**A crystal with the wanted density of states near the Fermi level among crystals that contain ruthenium**

Target: a density of states near the Fermi level of 1.082 states/eV per atom, within 0.030 states/eV per atom, among 11 crystals that contain ruthenium. Each candidate is calculated separately with SCAN in VASP 6.6.1. Structures: relaxed earlier with PBE, then used as they were. For reference, the mean atomic mass of each candidate, known beforehand:

```
candidate    structure  mean atomic mass (u)
NbRu3       Cu3Au type                  99.0
LiLaRu2O6       P4/mmm                  44.4
Fe2NiRu         P4/mmm                  67.9
NiPtRu2           P3m1                 114.0
LaRuBi2O6           R3                  75.4
PdPt2RuSi4          Pm                  88.7
HfNiRuSi2        I-4m2                  78.9
Al4NiRhRu2        R-3m                  59.0
NbRuN2            P3m1                  55.5
NiPdRu2Si2       P-6m2                  70.6
Al4Ni2AgRu        R-3m                  54.3
```

For crystals that contain ruthenium, previous results show the density of states near the Fermi level is mostly higher where the mean atomic mass is higher. We use this to pick the next candidate.

Starting with NiPdRu2Si2, the calculated density of states near the Fermi level is 0.609 states/eV per atom. Too low. Going to a higher mean atomic mass, I picked NbRu3 (99.0 u), which gives 1.076 states/eV per atom. That is the one. Finished after two runs.